Search over strain along [1-100] under uniaxial stress for a target transverse strain in TiB2 (P6/mmm)

This section follows a search for the strain along [1-100] under uniaxial stress that brings the transverse strain of TiB2 (P6/mmm) to 0.20 %, with a tolerance of 0.02 %, based on PET-MAD-S 1.6 runs in UPET. Runs are available at -2.4, -1.2, +1.2 and +2.4 % and at no other settings, which means the setting in question can only be one of these.

At +1.2 %, the first value obtained is -0.09 %. It is known that a crystal that is stretched in one direction usually shrinks across it. With the current value too low, this pointed the search toward -2.4 %, and the run there gave 0.21 %. This lies within the tolerance, so the search ends here after two runs.